At which biaxial strain in the (001) plane does the density of FeNi5Pt2 (P4/mmm) reach 13.108 g/cm³, within 0.020 g/cm³? Calculations with PBEsol in VASP 6.6.1 answer this. A run can be set up at -1.5, -0.75, 0, +0.75 and +1.5 %, but not at any other setting.

The first setting is 0 %, and it gives 13.037 g/cm³.

So far the result is too low. It is known that stretching a crystal usually lowers its density. This points to -0.75 % as the next setting, which gives 13.119 g/cm³.

This is within the tolerance. The search is complete.